Which of 16 crystals of two elements has a Young's modulus of 334.6 GPa, within 20.0 GPa? Candidates were calculated one at a time using r2SCAN in VASP. Values of volume per atom for all candidates, taken from previous calculations, were as follows.

| candidate | structure | volume per atom (Å³) |
|---|---|---|
| ScF3 | ReO3 type | 16.50 |
| AlF3 | R-3c | 10.69 |
| PdSe | P4_2/mmc | 21.87 |
| FeSi | CsCl type | 10.15 |
| MgCd | P4/mmm | 20.91 |
| ZrIr3 | Cu3Au type | 15.53 |
| Cu2S | Pn-3m | 19.73 |
| YS | rock salt | 21.06 |
| ThAg2 | P6/mmm | 22.90 |
| MnAg3 | Cu3Au type | 17.12 |
| NiF2 | rutile | 11.01 |
| InCu3 | Cu3Au type | 13.86 |
| VSi | rock salt | 14.45 |
| TaC | rock salt | 11.15 |
| BaTe | rock salt | 44.49 |
| OsSe2 | Pnnm | 18.59 |

Previous results for crystals of two elements had shown that a larger volume per atom was mostly accompanied by a lower Young's modulus, and the next pick was based on this.

1. The search started with Cu2S, which gave 5.3 GPa.
2. The value was below the target. AlF3 followed, with a smaller volume per atom of 10.69 Å³, and yielded 141.6 GPa.
3. Too low. The next candidate, FeSi, had a smaller volume per atom (10.15 Å³) and gave 336.5 GPa.

This crystal matched the requirement, and the search ended after three runs.